Which of the 11 crystals of four elements has an elastic constant C11 of 140.7 GPa, give or take 9.0 GPa? I checked one candidate at a time with MACE-MPA-0 calculations in MACE.

I have listed the mean nearest-neighbour distance for every candidate below, as known from earlier calculations.

```
candidate,structure,mean nearest-neighbour distance (Å)
ZrCoNiSi2,I-4m2,2.384
TiMnAsP,P3m1,2.447
CsMg4As2P,P4/mmm,2.805
EuSnSO2,P4/mmm,2.327
Zr2HfSnS8,I-4,2.504
PdIrRuSi6,P3m1,2.454
Li2VOsO6,R3,1.928
RbKNb2O6,R3m,2.092
K2NbBiO6,Fm-3m,2.213
SrGdCuO4,I4mm,2.097
BaCa2PbSe,P4/mmm,3.082
```

Among crystals of four elements, a larger mean nearest-neighbour distance has mostly gone with a lower elastic constant C11 in earlier results. That steered which candidate I picked next. K2NbBiO6 came first and gave 274.6 GPa. That is too high, so the next candidate needed a larger mean nearest-neighbour distance: CsMg4As2P, with 2.805 Å. It gave 58.2 GPa. A straight line through the last two results puts the target at a mean nearest-neighbour distance of about 2.579 Å. Of the candidates left, Zr2HfSnS8 comes nearest (2.504 Å), and it gave 141.8 GPa. That matches the target of 140.7 GPa, so the search among the crystals ended here after three runs.